### Finding the strain along [100] under uniaxial stress that gives Si2N2O (Cmc2_1) a target mean nearest-neighbour distance

We ask at which strain along [100] under uniaxial stress the mean nearest-neighbour distance of Si2N2O (Cmc2_1) reaches 1.6638 Å, within 0.0006 Å, and answer with PET-MAD-S 1.6+D3(BJ) calculations in UPET. Runs are available at -2, -1, 0, +1 and +2 % and at no other setting.

The search begins at 0 %, which gives 1.6603 Å. The value so far is too low. Since stretching a crystal usually moves its atoms apart, the search moves to +1 %, which gives 1.6634 Å. This is within the tolerance, so the search ends.